# Searching crystals that contain aluminium for a target effective electron mass

Among 12 crystals that contain aluminium, we look for an effective electron mass of 0.052 mₑ within 0.008 mₑ, computing each candidate with PBE+D3 in GPAW. Before these calculations, we relax the crystal structures with PBE. Before the search starts, we list the band gap of each candidate from earlier calculations.

| candidate | structure | band gap (eV) |
|---|---|---|
| AlGa3In2AsP5 | P1 | 1.1 |
| AlGa3In2As3P3 | P1 | 0.7 |
| AlGaTlP3 | Imm2 | 0.7 |
| AlGa3In2As5P | P1 | 0.3 |
| AlGaIn6P8 | P1 | 0.8 |
| Al4GaInAs4P2 | Pmm2 | 1.4 |
| Al2Ga3InN6 | P3m1 | 1.1 |
| Al2AsP | Pm | 1.3 |
| AlGa2InO6 | R3 | 2.4 |
| Al5AgSe8 | F-43m | 0.4 |
| Al3Ga2InSb6 | C2 | 0.4 |
| Ga3AlN4 | Pm | 2.3 |

For crystals that contain aluminium, earlier results link a larger band gap with a larger effective electron mass in most cases. The next choice relies on this.

We start with Al3Ga2InSb6. The calculation gives 0.028 mₑ. Too low. Next comes AlGa3In2As3P3, with a larger band gap of 0.7 eV. We obtain 0.055 mₑ. With its value inside the tolerance around the target of 0.052 mₑ, this crystal completes the search after two runs.